The aim was to find which of 12 crystals of space group I-4 had a band gap of 2.55 eV, within 0.10 eV. The band gap was calculated with PBEsol in GPAW, one candidate at a time. The crystal structures had been relaxed beforehand with PBE.

The known values of mean atomic mass for the candidates were:

```
candidate   mean atomic mass (u)
Hf2SiGeO8                   48.8
BaSrSnPbO6                  64.7
BaCaTiSnO6                  44.0
AlGa4As5                    68.0
Zn4TeSe2S                   72.4
BaSrZrSnO6                  53.1
Ag2SnPbSe4                 107.2
Al4GaP5                     33.3
SrZrTiPbO6                  53.0
LiCdAsO4                    36.9
AuPS4                       59.4
LaScNb2O8                   41.5
```

Among crystals of space group I-4, a higher mean atomic mass had mostly gone with a smaller band gap in earlier results, and the candidates were chosen accordingly. The first candidate, Ag2SnPbSe4, gave a band gap of 0.43 eV. Since the value was below the target, the search moved to a lower mean atomic mass with Zn4TeSe2S, at 72.4 u, which gave 1.07 eV. The result fell short of the target, and SrZrTiPbO6, whose mean atomic mass was 53.0 u, was chosen for its lower mean atomic mass. It gave 2.46 eV. This crystal was the one sought, and no further candidates were examined.